The band gap of LiNbO3 (R-3c) should come to 2.60 eV (tolerance 0.01 eV). The biaxial strain in the (0001) plane is varied, and each setting is calculated with LDA in VASP. We can set up runs at -3, -1.5, 0, +1.5 and +3 % and at no other setting.

At +1.5 % the result is 2.55 eV. Since the value is too low and the trend is unknown, a test run follows at −1.5 %: 2.62 eV. A straight line through the last two runs reaches the target at about −0.6 %. The nearest available setting is 0 %, which gives 2.60 eV. Close enough to 2.60 eV. Stopped after three runs.

Below are the runs, in the order they were done.

| strain (%) | band gap (eV) |
|---|---|
| 1.5 | 2.55 |
| −1.5 | 2.62 |
| 0 | 2.60 |